Target: a surface energy of 0.46 J/m², within 0.05 J/m². Candidates: 10 films that contain gallium. Each is calculated in turn with PBEsol, using the unnamed plane-wave code. Known mean nearest-neighbour distances of the candidates, from earlier calculations:

```
candidate	crystal structure	film	mean nearest-neighbour distance (Å)
GaInF6(11-20)	R-3	10.3 Å	1.89
Ga2InSb2As(11-20)	P3m1	8.6 Å	2.58
ScGaO3(11-20)	R3c	10.3 Å	1.90
GaInS3(11-20)	R3c	12.7 Å	2.29
GaCuSe2(110)	I-42d	13.8 Å	2.37
GaAg2BS4(100)	I-4	13.7 Å	2.11
AlGaIn2P4(010)	Cm	8.0 Å	2.39
Al2Ga2SiO8(001)	C2/m	22.4 Å	1.78
GaInS2(100)	Pmn2_1	9.4 Å	2.33
ScGaN2(10-10)	R-3m	5.4 Å	1.93
```

Since earlier results for films that contain gallium mostly pair a larger mean nearest-neighbour distance with a lower surface energy, the search is guided by the mean nearest-neighbour distance.

Starting with Al2Ga2SiO8(001), the calculation gives 1.60 J/m².

Since the value is too high, the next candidate has a larger mean nearest-neighbour distance: GaCuSe2(110), with 2.37 Å. Result: 0.43 J/m².

With this result the target 0.46 J/m² is met, and this crystal is the answer.